## Finding a crystal with a set density among crystals that contain aluminium

Which of 10 crystals that contain aluminium has a density of 9.89 g/cm³, within 0.20 g/cm³? The density is calculated with PBE in CP2K, one candidate at a time. Candidates with their known mean atomic mass:

| candidate | structure | mean atomic mass (u) |
|---|---|---|
| AlInB2P4 | Amm2 | 35.91 |
| LaTiAl2O6 | P3m1 | 33.67 |
| AlFe | CsCl type | 41.41 |
| Al2Ru | CdI2 type | 51.68 |
| Cs2Al2SO3 | R-3m | 49.98 |
| AlCuPt | half-Heusler | 95.20 |
| AlB3Bi2As2 | Cm | 78.40 |
| Ti3Ta2Al11 | P4mm | 50.14 |
| TiAlCoIr | P4mm | 81.50 |
| AlGa2AsP2 | I-4m2 | 50.55 |

Within crystals that contain aluminium, earlier results suggest that a higher mean atomic mass mostly means a higher density. Candidates picked with that in mind. Run 1: LaTiAl2O6, with a density of 5.11 g/cm³. That is below the target. Moved to a higher mean atomic mass with AlB3Bi2As2, at 78.40 u. Result: 6.61 g/cm³. Result below target. Next candidate AlCuPt, whose mean atomic mass of 95.20 u is higher. It gives 9.86 g/cm³. Match found: this is the crystal that was looked for. Search closed.